**Selecting from crystals of space group C222 by mean nearest-neighbour distance**

Task: among 8 crystals of space group C222, identify one whose mean nearest-neighbour distance is 2.472 Å to within 0.020 Å. The mean nearest-neighbour distance is obtained with PET-MAD-S 1.6+D3(BJ) calculations in UPET, one crystal at a time. For every candidate the mean atomic mass is known in advance:

```
candidate,mean atomic mass (u)
Al5InP6,36
Zn6Te4SeS,84
ZrHfF8,42
Y2TaNbO8,48
Al6SbAs4P,51
Al4GaInAs6,62
Hg6Te4SeS,152
Cd6Te4SeS,108
```

In earlier results for crystals of space group C222, the mean atomic mass and mean nearest-neighbour distance mostly rise together, a higher mean atomic mass going with a larger mean nearest-neighbour distance. This shapes the choice.

First, Hg6Te4SeS: 2.713 Å.

The result is too high, so a crystal with a lower mean atomic mass comes next: Cd6Te4SeS, with a mean atomic mass of 108 u. It gives 2.700 Å.

Since the value exceeds the target, we choose a lower mean atomic mass: Al4GaInAs6 (62 u), which gives 2.461 Å.

This crystal therefore meets the requirement, which ends the search.